Which of 15 crystals of space group Fmmm has a maximum zone-centre phonon frequency without LO shift of 167.59 cm⁻¹, within 10.00 cm⁻¹? The maximum zone-centre phonon frequency without LO shift is calculated with PET-MAD-S 1.6 in UPET, one candidate at a time. The following table gives the known mean atomic mass of each candidate.

\begin{tabular}{lr}
\hline
candidate & mean atomic mass (u) \\
\hline
Al2TeS & 53 \\
Ti3W4 & 126 \\
NbW2Mo2 & 130 \\
NbW6 & 171 \\
GaInTeSe & 98 \\
Nb3W2 & 129 \\
AlCuSn & 70 \\
VW2Si4Ge2 & 75 \\
TaMo6 & 108 \\
Ti8Si7Ge & 41 \\
ZrTi2Cd2Sn2 & 93 \\
TaW2 & 183 \\
Ga2TeS & 75 \\
In2TeS & 97 \\
ReW2 & 185 \\
\hline
\end{tabular}

Since earlier results for crystals of space group Fmmm show the maximum zone-centre phonon frequency without LO shift mostly falling as the mean atomic mass rises, we choose candidates with this in mind.

We start with Ga2TeS. The calculation gives 363.05 cm⁻¹. The result is above the target. The next candidate should have a higher mean atomic mass, so we take NbW6 (171 u) and obtain 197.64 cm⁻¹. We are above the target, so we move to ReW2, with a higher mean atomic mass of 185 u. Its result is 177.50 cm⁻¹. This crystal meets the requirement, and we stop here after three runs.